# Matching a wanted minimum direct gap across crystals that contain gallium

The task: find one of 11 crystals that contain gallium whose minimum direct gap is 0.83 eV, within 0.06 eV. We calculate candidates one by one with r2SCAN+D3(BJ) in VASP 6.6.1. We already know the mean nearest-neighbour distance of every candidate from earlier calculations. Here they are.

| candidate | mean nearest-neighbour distance (Å) |
|---|---|
| Ga2In6Te3Se5 (Pm) | 2.633 |
| GaS (P-6m2) | 2.325 |
| Ga3AsP2 (P3m1) | 2.363 |
| Ga4Te3Se (P3m1) | 2.521 |
| GaN5O14 (I-4) | 1.266 |
| Ga3InSe4 (Cm) | 2.474 |
| GaInS2 (P-3m1) | 2.428 |
| GaSe (P-6m2) | 2.443 |
| GaIn3Se4 (Pm) | 2.570 |
| ZnGa2S4 (R-3m) | 2.269 |
| GaSb (zinc blende) | 2.641 |

The choice follows a trend from earlier results for crystals that contain gallium: a larger mean nearest-neighbour distance mostly comes with a smaller minimum direct gap.

The first candidate is Ga2In6Te3Se5. Its minimum direct gap comes out as 0.58 eV.

The value falls short. We choose Ga3InSe4, whose mean nearest-neighbour distance of 2.474 Å is smaller. The calculation yields 1.16 eV.

Fit a straight line to the last two results. The target sits at a mean nearest-neighbour distance of about 2.564 Å. GaIn3Se4, with 2.570 Å, is the best match left and yields 0.83 eV.

This crystal fits the target of 0.83 eV. We end the search here.